Calculations with PBEsol in Quantum ESPRESSO were used to find, among 9 crystals of three elements, one whose c-axis thermal expansion coefficient at 300 K is 19.1 ×10⁻⁶/K, within 0.9 ×10⁻⁶/K. One candidate was calculated at a time. The table below gives the shear modulus for each candidate, as obtained in earlier calculations.

| candidate | structure | shear modulus (GPa) |
|---|---|---|
| WMoC2 | P-3m1 | 244 |
| GaAlN2 | R3m | 111 |
| LiNO3 | R-3c | 28 |
| BaAuSb | P6_3/mmc | 30 |
| AlBAs2 | P-4m2 | 62 |
| Al2NiRu | P4/mmm | 109 |
| YSc2N3 | P-3m1 | 147 |
| CaCrO4 | I4_1/amd | 30 |
| Ca2PBr | R-3m | 24 |

The candidates were chosen with the help of earlier results for crystals of three elements, in which a higher shear modulus mostly goes together with a smaller c-axis thermal expansion coefficient at 300 K.

A value of 4.6 ×10⁻⁶/K was obtained for AlBAs2, the first candidate. Too low, so the search moved to a lower shear modulus, choosing Ca2PBr at 24 GPa. It gave 27.0 ×10⁻⁶/K. The result exceeded the target, and BaAuSb, whose shear modulus was 30 GPa, was chosen for its higher shear modulus. It gave 19.3 ×10⁻⁶/K. This agrees with the target of 19.1 ×10⁻⁶/K within the tolerance, and the search was concluded with this crystal. In total, three runs were made.